The task is to find the strain along [100] under uniaxial stress at which Ag2SnPbS4 (C2/m) has a uniaxial stress of 0.464 GPa, to within 0.100 GPa. The uniaxial stress is calculated with PBEsol in VASP 6.6.1. Only the settings -1.6, -0.8, +0.8 and +1.6 % are available for the runs, so the answer has to be one of these.

The search begins with a run at +1.6 %, which gives 0.956 GPa.

The value so far is too high. Since more stretching needs more tensile stress, the next setting to try is −0.8 %, which gives −0.479 GPa.

The linear estimate from the last two runs is about +0.78 %. The closest setting we can use is +0.8 %, and there the result is 0.477 GPa.

This is within the tolerance of the target, so the search ends here.